We want the biaxial strain in the (11-20) plane that brings the in-plane stress of Hf2VN3 (P-3m1) to 9.04 GPa. A deviation of up to 1.00 GPa is accepted. The runs use r2SCAN, in VASP. Calculations can be run at -2.4, -1.2, +1.2 and +2.4 %, and at no other setting.

A first calculation at -1.2 % gives -4.30 GPa. The current value is too low. It is known that more stretching needs more tensile stress. This points towards +1.2 %, which gives 4.10 GPa.

On a straight line through the last two results, the target lies at about +2.6 %. At +2.4 %, the nearest available setting, we get 8.74 GPa. The target is met, so the search finishes.